Which of 8 crystals that contain palladium has a maximum atomic spin moment of 2.899 μB, within 0.090 μB? We calculate the maximum atomic spin moment one candidate at a time with PBEsol in GPAW 26.7.0.

The candidates and their mean nearest-neighbour distances, known from earlier calculations, are listed below.

| candidate | structure | mean nearest-neighbour distance (Å) |
|---|---|---|
| Co7Pd | Fmmm | 2.4278 |
| FePd3 | Pmmm | 2.6715 |
| MnCo2Pd | P2_1/m | 2.4155 |
| Co2PdPt | Pmmm | 2.6215 |
| AlFeNi3Pd3 | P-4m2 | 2.5757 |
| Co3Pd2PtSi3 | Amm2 | 2.3329 |
| MnFeCo3Pd3 | P2/m | 2.5635 |
| Ni2Pd | Immm | 2.5156 |

Earlier results for crystals that contain palladium show that those with a larger mean nearest-neighbour distance mostly have a larger maximum atomic spin moment, and this guided the choice of candidates.

Starting with Co3Pd2PtSi3, the calculated maximum atomic spin moment is 0.502 μB.

This is too low, so a crystal with a larger mean nearest-neighbour distance comes next: Co2PdPt, whose mean nearest-neighbour distance is 2.6215 Å. It gives 1.872 μB.

With the result too low, the search moves to FePd3, whose mean nearest-neighbour distance of 2.6715 Å is larger, and obtains 3.095 μB.

The guiding rule, applied to the results gathered so far, narrows the mean nearest-neighbour distance of the wanted crystal to the range from 2.6215 Å to 2.6715 Å. None of the candidates left to try falls within it, so the screening stops short of its aim, the nearest value being the 3.095 μB found for FePd3.